The search runs over 15 crystals that contain silver. The target formation energy is −0.63 eV/atom, within 0.06 eV/atom. One candidate at a time gets an HSE06 calculation in VASP 6.6.1.

We start from what earlier calculations give us. That is the volume per atom of every candidate, listed below.

```
candidate             volume per atom (Å³)
Zn2GaAgS4 (Aem2)                      20.8
BeAg2SiS4 (P1)                        19.3
Sc2CuAgS4 (I-4)                       22.7
AlAgSeS (I2_12_12_1)                  23.0
ZnAlCdAgS4 (I-4)                      21.9
TlAgS2 (I-42d)                        25.7
LiTa2AgO6 (R3)                        11.6
AgBiS2 (R3m)                          27.5
CdAg2GeTe4 (I-42m)                    32.4
MgCuAgSiSe4 (I-4)                     23.7
AlGaAg2O4 (P-6m2)                     11.6
InAgS2 (I-42d)                        24.8
Sr2AgAuO4 (C2/m)                      15.7
AlAgS2 (P-4m2)                        21.3
AgAu2PSe4 (I-42m)                     24.8
```

For crystals that contain silver, a larger volume per atom mostly goes with a higher formation energy. That is what earlier results show. So it guides which candidate we pick.

We start with AlAgSeS. The result is −0.83 eV/atom. That is too low. So we want a crystal whose volume per atom is larger. We take AgAu2PSe4, with a volume per atom of 24.8 Å³. It gives −0.05 eV/atom. Fit a line through the two latest results. It suggests a volume per atom of roughly 23.5 Å³. Among the rest, MgCuAgSiSe4 is closest with 23.7 Å³. That gives −0.66 eV/atom. This meets −0.63 eV/atom within the tolerance. So the search has found its crystal.